Calculations with PBE0@PBE in GPAW are run on one candidate at a time to find which of 17 crystals that contain nitrogen has a minimum direct gap of 4.965 eV, within 0.100 eV. The calculations start from crystal structures that had previously been relaxed with PBEsol. For every candidate, the mean atomic mass is known in advance and is listed in the following table.

\begin{tabular}{lr}
\hline
candidate & mean atomic mass (u) \\
\hline
Al2Ga3InN6 (Cm) & 38 \\
Y2InN3 (I4/mmm) & 56 \\
SiGeSnN4 (Pm) & 39 \\
ZrSi2N4 (Cc) & 29 \\
Mg2SiGeN4 (P2\_1) & 26 \\
SrHfC3N6 (R3) & 35 \\
Ge3Sn3N8 (R-3m) & 49 \\
Al5C3N (P6\_3/mmc) & 21 \\
CaCN2 (R-3m) & 20 \\
AlGa3In2N6 (P3m1) & 46 \\
Sr3GaN3 (P6\_3/m) & 54 \\
NbNO (I4\_1md) & 41 \\
Al3In2BN6 (Cm) & 34 \\
Al2GaN3 (P3m1) & 28 \\
Y2GaInN4 (P2/m) & 52 \\
GaAlN2 (Pmc2\_1) & 31 \\
AlGaIn2N4 (Pm) & 48 \\
\hline
\end{tabular}

Since earlier results for crystals that contain nitrogen show that those with a higher mean atomic mass mostly have a smaller minimum direct gap, the mean atomic mass served as a guide in choosing the next candidate.

The first candidate is CaCN2, which gives 6.402 eV. Since the value lies above the target, the search moves to a higher mean atomic mass and takes Al3In2BN6 (34 u), which yields 3.367 eV. That result is too low, so the next candidate is a crystal with a lower mean atomic mass: Mg2SiGeN4, whose mean atomic mass is 26 u. It gives 5.654 eV. A linear estimate from the last two results suggests a mean atomic mass of about 28 u. Among the crystals not yet calculated, Al2GaN3 is the closest, at 28 u, and its result is 4.971 eV. This crystal is therefore the one the search was looking for, found after four runs.